Our goal here is a density of 12.862 g/cm³ for Hf4CoIr3Sb4 (P-43m), within 0.020 g/cm³. We vary the strain along [111] under uniaxial stress and calculate each setting with PBEsol in VASP. We can only run calculations at -3, -1.5, 0, +1.5 and +3 %, so those are the settings we have to work with.

The first run, at −3 %, gives 12.946 g/cm³.

Right now we are too high. Here the physics helps: stretching a crystal usually lowers its density. That points us to −1.5 %, which gives 12.869 g/cm³. We now hit 12.862 g/cm³ within the tolerance, which finishes the search after two runs.